## Finding the biaxial strain in the (0001) plane that gives Ga3InO6 (R3) a chosen mean nearest-neighbour distance

The goal is to find the biaxial strain in the (0001) plane that gives Ga3InO6 (R3) a mean nearest-neighbour distance of 1.9487 Å, within 0.0010 Å. Calculations with PBEsol in VASP 6.6.1 are used for this. Results can be computed for -2.4, -1.6, -0.8 and 0 %, but not for any other setting.

At 0 %, the first run gives 1.9559 Å. So far the result is too high. Since stretching a crystal usually moves its atoms apart, the next setting should be -1.6 %. The run with -1.6 % gives 1.9412 Å. I drew a straight line through the last two results. It meets the target at about -0.78 %. The nearest setting is -0.8 %, which gives 1.9484 Å. The target of 1.9487 Å is met within the tolerance. The search took three runs.